**Identifying a crystal of suitable bulk modulus among crystals that contain indium**

The task is to identify which of 15 crystals that contain indium reaches a bulk modulus of 67.71 GPa within 0.50 GPa. Calculations with GFN1-xTB in tblite treat one candidate at a time.

Earlier calculations give the volume per atom of each candidate, listed in the following table.

```
candidate     structure  volume per atom (Å³)
In7P6N             Imm2                25.157
In2AsP             Pmm2                27.272
In5As2P3          I-4m2                27.125
In2AsP           Pmn2_1                27.254
AlGa3In2P6           Pm                23.247
In3AsP2          P6_3mc                27.067
GaIn2AsP2         I-4m2                25.197
Ga5InAs3P3           Pm                23.442
AlGa6InAs6P2         Cm                23.442
Al2In3P5            R3m                24.445
GaInP2            P-4m2                24.064
In3AsP2          Pmn2_1                27.038
GaIn3AsN3          Amm2                18.108
In5P4N              R3m                24.808
In4As3P            P3m1                27.661
```

Among crystals that contain indium, a larger volume per atom mostly goes with a smaller value of bulk modulus, according to earlier results. The search makes use of this. Starting with GaIn3AsN3, the bulk modulus is found to be 72.89 GPa. The result lies above the target. The search therefore moves to AlGa3In2P6, whose volume per atom is larger at 23.247 Å³, and obtains 71.69 GPa. Because the result is too high, In7P6N is calculated next. Its volume per atom of 25.157 Å³ is larger, and it yields 66.13 GPa. A linear estimate from the last two results puts the target near a volume per atom of 24.614 Å³. The nearest remaining candidate is Al2In3P5 (24.445 Å³), which yields 67.83 GPa. This crystal matches the target 67.71 GPa, so the search stops here after four runs.